Which of the crystals of space group Cmcm has the wanted Debye temperature

Our goal is a crystal with a Debye temperature of 459.99 K, allowing 10.00 K either way. There are 9 crystals of space group Cmcm to choose from, and each calculation, done with PBEsol in the unnamed code, covers one of them. The table below lists the volume per atom of each candidate, known from earlier calculations.

| candidate | volume per atom (Å³) |
|---|---|
| RbPbI3 | 42.483 |
| ThRbCuS3 | 25.459 |
| ZrPb2 | 24.635 |
| Rh2W | 14.093 |
| Li2CrO4 | 10.642 |
| Zr2HfAlN | 16.861 |
| MgAu2P | 17.914 |
| Hf3AlC | 16.974 |
| Hf3AlN | 16.351 |

Earlier results for crystals of space group Cmcm show that those with a larger volume per atom mostly have a lower Debye temperature. We use this to guide the choice. As a first try we take RbPbI3. The calculated Debye temperature is 105.03 K. Being below the target, the result points to a smaller volume per atom. For MgAu2P (volume per atom 17.914 Å³), the calculation gave 191.78 K. Since the result is too low, Rh2W comes next. Its volume per atom of 14.093 Å³ is smaller. The calculation gives 439.76 K. This is too low, so a crystal with a smaller volume per atom is chosen next: Li2CrO4, with a volume per atom of 10.642 Å³. It gives 459.12 K. This crystal meets the target, and we have found it after four runs.